Which of 14 films with (11-20) faces has an electron affinity of 3.01 eV, within 0.20 eV? To answer this, the electron affinity is computed for each candidate in turn, with PBEsol in VASP. The band gap of each candidate, known from earlier calculations, is listed in the following table.

\begin{tabular}{lrrr}
\hline
candidate & crystal structure & film & band gap (eV) \\
\hline
Ge2SnSe3(11-20) & P3m1 & 6.0 Å & 0.403 \\
KNaF2(11-20) & R-3m & 8.7 Å & 4.828 \\
MgZnCd2S4(11-20) & P3m1 & 8.0 Å & 2.233 \\
BaCaF4(11-20) & R-3m & 10.3 Å & 5.529 \\
Cs2O(11-20) & R-3m & 14.4 Å & 0.843 \\
Si2GeSn(11-20) & P3m1 & 4.0 Å, H-capped & 2.467 \\
Cd2TeSe(11-20) & R3m & 8.9 Å & 1.325 \\
CdO(11-20) & wurtzite & 7.2 Å & 0.720 \\
AlGa2As3(11-20) & – & 8 Å, As at the surface & 0.984 \\
LaAlO3(11-20) & R-3c & 5.4 Å & 3.687 \\
Ga4CdSb4S(11-20) & R3m & 6.4 Å & 0.269 \\
AlGa3InP5(11-20) & R3m & 5.9 Å & 0.406 \\
InAgSe2(11-20) & P3m1 & 4.3 Å & 1.745 \\
AlGaInP3(11-20) & P3m1 & 4.0 Å & 1.902 \\
\hline
\end{tabular}

Among films with (11-20) faces, earlier calculations indicate that those with a larger band gap generally have a smaller electron affinity, and the selection was made on this basis.

For the first candidate, KNaF2(11-20), the electron affinity comes out as 0.99 eV. The result lies below the target, so Si2GeSn(11-20), whose band gap is smaller at 2.467 eV, is calculated next. It yields 2.95 eV. This crystal is therefore the one sought.